Our question: at what biaxial strain in the (10-10) plane does the mean nearest-neighbour distance of FeNiPdPt (R3m) reach 2.561 Å, within 0.003 Å? We answer it with PET-OMat-S calculations in UPET. We can only run the calculation at a fixed set of settings. These are -2, -1, 0, +1 and +2 %.

The first run is at +2 %. It gives 2.582 Å.

We are too high at the moment. Recall that stretching a crystal usually moves its atoms apart. This points us to +1 %, which gives 2.572 Å.

Fit a straight line to the last two points. The target falls at roughly −0.1 %. So we run at 0 %, the nearest setting. We get 2.559 Å.

That is within the tolerance, so the search ends.